### Nb (bcc): setting the density by adjusting the share of Nb replaced by Ta

You wanted to know what share of Nb replaced by Ta brings the density of Nb (bcc) to 16.570 g/cm³, give or take 0.400 g/cm³. I ran PBE calculations in GPAW to find out. The calculations can only be run at 0, 25, 50, 75 and 100 %.

At 25 %, the starting point, the result was 10.534 g/cm³. Since the result is below the target and one run says nothing about the direction, I ran a second calculation at 0 %, which came to 8.543 g/cm³. Moving that way made matters worse, so the next run was on the other side, at 50 %, and it came out at 12.517 g/cm³. The change was in the right direction, only too small. The next run, further on at 100 %, gave 16.422 g/cm³. That falls within the tolerance, so no further runs were needed.

For reference, here are all the runs described above, in the order I did them.

```
share replaced (%)  density (g/cm³)
25                           10.534
0                             8.543
50                           12.517
100                          16.422
```